Exercise: find the pressure for which the lattice parameter a of TaP (NiAs type) equals 3.216 Å to within 0.002 Å. We use PBEsol, as implemented in SIESTA. Only the settings 0, 2.5, 5 and 7.5 GPa are available for the calculations.

A first calculation at 0 GPa yields 3.264 Å. We have a value that is too high. It is known that pressure usually shortens the lattice parameters. That points the search toward 2.5 GPa. With 2.5 GPa we obtain 3.247 Å. The linear estimate is 7.1 GPa. Of the available settings, 7.5 GPa is nearest. It yields 3.217 Å. This lies within the tolerance, so we are done.